## Tuning the volume per atom of Ti3Ir3Si2Ge (P-6) by biaxial strain in the (0001) plane

At which biaxial strain in the (0001) plane does the volume per atom of Ti3Ir3Si2Ge (P-6) reach 14.61 Å³, within 0.02 Å³? We answer this with PET-OMAD-S calculations in UPET. The settings available for the runs are -2, -1, 0 and +1 %, and no others.

The first run, at 0 %, gives 14.45 Å³. The value so far is too low. Since stretching a crystal usually gives it more volume, we move to +1 %, which gives 14.62 Å³. That is within the tolerance, and the search ends after two runs. If exactly 14.61 Å³ were needed, interpolation between the runs points to about +0.94 %.